### Locating a specified work function among sheets that contain titanium

Among 8 sheets that contain titanium, one with a work function of 6.33 eV, within 0.03 eV, is sought. Calculations use LDA in VASP, one candidate per run.

Known mean nearest-neighbour distances of the candidates, from earlier calculations, are as follows.

| candidate | mean nearest-neighbour distance (Å) |
|---|---|
| TiS2 | 2.385 |
| TiMoS4 | 2.378 |
| TiSnSeS3 | 2.457 |
| TiSeS | 2.422 |
| ZrTiSn2Te8 | 2.792 |
| TiSnS4 | 2.441 |
| ZrTiSe4 | 2.556 |
| TiWSe4 | 2.511 |

The choice of candidate follows a trend seen in earlier results for sheets that contain titanium. There, a larger mean nearest-neighbour distance mostly comes with a smaller work function.

TiS2 is calculated first. Its work function is 5.94 eV. The result is below the target, so the next candidate has a smaller mean nearest-neighbour distance: TiMoS4, at 2.378 Å. It gives 6.32 eV. This is the crystal sought, and the search ends.